## Searching crystals that contain silver for a chosen band gap

Which of 11 crystals that contain silver has a band gap of 1.616 eV, within 0.040 eV? We calculate the band gap with HSE06@PBE in GPAW, one candidate at a time. All structures here are relaxed beforehand with rev-vdW-DF2.

The mean atomic mass is known for all candidates. The table collects it.

| candidate | mean atomic mass (u) |
|---|---|
| AgBiSCl2 (Cmcm) | 83.96 |
| Ag2TeO3 (Pma2) | 65.22 |
| LiAgReI6 (R3) | 118.05 |
| AgBiSeCl2 (Cmcm) | 93.34 |
| InAgBrCl (Amm2) | 84.51 |
| Ag2PbSbI (P3m1) | 134.32 |
| AgBiCl2O (Cmcm) | 80.75 |
| AgBiTeCl2 (Cmcm) | 103.07 |
| AgBiS2 (P3m1) | 95.24 |
| AgCl (Cmcm) | 71.66 |
| LaAgNCl (R3m) | 74.06 |

Among crystals that contain silver, a higher mean atomic mass mostly goes with a smaller band gap, according to earlier results. This guides our next pick.

We begin the search with AgBiSeCl2 and obtain 2.162 eV. The value is too high. Next comes LiAgReI6, whose mean atomic mass of 118.05 u is higher, and it gives 1.609 eV. The result lies within the tolerance of the target, which makes this the crystal we seek.